For HfO2 (P4_2/nmc), the share of Hf replaced by Zr is varied until the volume per atom is within 0.02 Å³ of 11.38 Å³. The runs use PBE in VASP. Only the following settings can be computed: 0, 25, 50, 75 and 100 %.

Starting at 0 %, the result is 11.22 Å³. Starting from an extreme setting gave a value that is too low. That leaves settings on one side only, and the next run, with 25 %, gives 11.31 Å³. The linear estimate from the last two runs is about 44 %. The closest setting that can be run is 50 %, and it gives 11.39 Å³. With this result the target of 11.38 Å³ is met within the tolerance, after three runs in total.